We have 12 crystals of space group Amm2. We want one whose bulk modulus is 50 GPa, give or take 5 GPa. Candidates are calculated one by one with CHGNet 0.3.0 in the chgnet package.

From earlier calculations we have the mean nearest-neighbour distance of all candidates. The table lists them.

| candidate | mean nearest-neighbour distance (Å) |
|---|---|
| Ba2NbFeO6 | 2.1628 |
| RuWO5 | 1.9058 |
| LaLu2FeO6 | 2.1394 |
| TaWO5 | 1.9334 |
| Mg2CrSeO8 | 1.7345 |
| Mn2SeSO8 | 1.6695 |
| Si5Ge3 | 2.3913 |
| LaLu2AlO6 | 2.1084 |
| NaLiMg2V2O8 | 1.8396 |
| NaHf2FeO6 | 2.0156 |
| VIn2PO8 | 1.7226 |
| Mg2CrSO8 | 1.6538 |

We use a rule from earlier results for crystals of space group Amm2. A larger mean nearest-neighbour distance usually comes with a higher bulk modulus. This guides the choice. We begin with VIn2PO8. It gives 65 GPa. A smaller mean nearest-neighbour distance should bring the value down. So we try Mg2CrSO8, at 1.6538 Å. The result is 49 GPa. Mg2CrSO8 gives 49 GPa, which meets the target of 50 GPa. That took two runs.